This section identifies which of 12 crystals that contain niobium reaches a transverse speed of sound of 3.7 km/s to within 0.1 km/s. Each candidate is calculated in turn with MACE-MPA-0 in MACE. The volume per atom of each candidate is known from earlier calculations and is listed below.

```
candidate    structure  volume per atom (Å³)
TaNbSb2O10          P1                 12.31
LuNbSiGeO8       I-4m2                 11.60
NbVSiC             R3m                 13.06
NaLi3Nb4N8        R-3m                 11.15
CsLiTaNbO6         R3m                 14.15
HfTi2NbO8           P2                 12.89
Na2TaNbO6       P4/mmm                 12.75
NbAl5Pt2        I4/mmm                 15.20
TiNbMo2N4           Cm                 10.47
HfNbC2           P-3m1                 12.53
Ta3NbAl4O16       Immm                 10.64
Ta5NbN3             Cm                 13.61
```

Earlier results for crystals that contain niobium show that those with a larger volume per atom mostly have a lower transverse speed of sound. This guides the choice of candidates. The first candidate is NbVSiC, with a calculated transverse speed of sound of 3.4 km/s. To raise the result, we select HfNbC2, with a smaller volume per atom of 12.53 Å³. Its value is 3.4 km/s. Since the result falls short of the target, the next candidate has a smaller volume per atom. This is LuNbSiGeO8 (11.60 Å³), which gives 3.7 km/s. It is the crystal that was looked for, and the search ends here.